Target: a density of 7.747 g/cm³, within 0.200 g/cm³, among 10 crystals of two elements. Each candidate is calculated in turn with rVV10 in Quantum ESPRESSO. Known values of the mean atomic mass for the candidates:

| candidate | structure | mean atomic mass (u) |
|---|---|---|
| WTe2 | R3m | 146 |
| AsP3 | Cm | 42 |
| GeTe | Pnma | 100 |
| PbSe | rock salt | 143 |
| SnS2 | CdI2 type | 61 |
| GeTe | wurtzite | 100 |
| TiS2 | P6_3/mmc | 37 |
| PbBr2 | CdI2 type | 122 |
| Al2Cu | CdI2 type | 39 |
| PdSe2 | Pbca | 88 |

Among crystals of two elements, a higher mean atomic mass has mostly gone with a higher density in earlier results. The search uses this as a guide.

First, PbBr2 is calculated: 5.790 g/cm³. Too low, so we move to a higher mean atomic mass: WTe2, with 146 u, gives 9.148 g/cm³. A straight line through the last two points meets the target at a mean atomic mass of about 136 u, so PbSe (143 u) is next. It gives 7.843 g/cm³. The result is within tolerance, and the search ends with this crystal after three runs.